## Setting the lattice parameter a of GaIn3AsP3 (Cm) by means of the share of In replaced by Al

This section determines the share of In replaced by Al at which GaIn3AsP3 (Cm) has a lattice parameter a of 3.885 Å, to within 0.010 Å, using PBEsol calculations in the unnamed code. Only a fixed set of settings could be run, namely 0, 33.3, 50, 83.3 and 100 %.

My first calculation was made at 50 % and gave 3.994 Å. Too high a value and no indication of direction led to a second run, at 0 %, which yielded 4.108 Å. The last two runs, joined by a straight line, point to about 98 %. I therefore calculated at 100 % and obtained 3.890 Å. The result meets the target of 3.885 Å within the tolerance, which ended the search after three runs.